## Target band gap in crystals that contain gallium: candidate search

The question is which of 10 crystals that contain gallium reaches a band gap of 3.75 eV within 0.10 eV. Calculations with PBEsol in FLEUR MaX-R8.1 address one candidate at a time. All crystal structures come from a prior relaxation with PBE.

Candidates and their known mean atomic mass:

```
candidate   structure  mean atomic mass (u)
GaInSb2            Cm                   107
GaInAs2            Cm                    84
Y2AlGaO6          R-3                    37
AlGaO3            R-3                    29
Y2GaInN4           Cm                    52
LaGaO3           R-3c                    51
GaCu2Ag4Si       R-3m                    82
ScGaN2         P4/mmm                    36
Mn6GaInC2      P4/mmm                    54
YAl2GaN4         P3m1                    34
```

Among crystals that contain gallium, a higher mean atomic mass mostly goes with a smaller band gap, according to earlier results. The search uses this. Starting with GaInSb2, the calculation gives 0.00 eV. The value is too low. Mn6GaInC2, with a lower mean atomic mass of 54 u, comes next and gives 0.00 eV. Below target. AlGaO3, whose mean atomic mass is lower at 29 u, gives 3.68 eV. This is the crystal that was sought. The search ends.